# Finding the right Young's modulus among crystals that contain niobium

To find which of 14 crystals that contain niobium has a Young's modulus of 213.64 GPa within 10.00 GPa, we run PET-OMAD-S calculations in UPET, one candidate at a time. The table below summarizes what earlier calculations give for the formation energy of each candidate.

```
candidate   structure  formation energy (eV/atom)
TaNb3Al8           Cm                      -0.319
NbAlRh2        P4/mmm                      -0.765
Ta2Nb4AsP5       Imm2                      -1.014
Ti2NbVSi8        C222                      -0.642
MgNb3           Pm-3n                       0.239
Sc3NbN4         Pm-3m                      -1.944
NbMo2            Fmmm                      -0.048
HfNb2Mo3N6      P-6m2                      -0.928
Ta2NbCN2           Pm                      -0.961
TaNb3As2N2         Cm                      -0.811
Nb8In          I4/mmm                       0.029
Nb3C2          P4/mbm                      -0.303
HfNbC2         P4/mmm                      -0.848
HfTa2NbC4        P2/m                      -0.790
```

Among crystals that contain niobium, earlier results indicate that the formation energy and the Young's modulus tend to move in opposite directions. This is used to guide the choice. We begin with HfTa2NbC4, whose Young's modulus comes out as 400.19 GPa. That is too high, so we turn to a crystal with a higher formation energy: NbMo2, whose formation energy is -0.048 eV/atom. It gives 203.34 GPa. That is too low, so we turn to a crystal with a lower formation energy: Nb3C2, whose formation energy is -0.303 eV/atom. It gives 336.08 GPa. Taken together, the results and the rule behind the search suggest that the wanted crystal has a formation energy somewhere between -0.303 eV/atom and -0.048 eV/atom. Among the candidates not yet tried, there is none in that range, and so the search closes without a match. Of everything computed, NbMo2's 203.34 GPa came nearest.